Target: a volume per atom of 11.200 Å³ for Zr2HfSiO8 (C2/m), to within 0.006 Å³. Variable: strain along [100] under uniaxial stress. Calculations: PBEsol, VASP. Calculations are available only at -3, -2, -1 and 0 %.

Run 1: 0 %, result 11.316 Å³. It is known that stretching a crystal usually gives it more volume. As the value so far is too high, the search continued with -2 %. The result was 11.238 Å³.

By a linear estimate from the two latest runs, the target lies at about -3.0 %. The run is made at -3 %, the nearest possible setting, and gives 11.198 Å³. This meets the target within the tolerance. No further runs were made.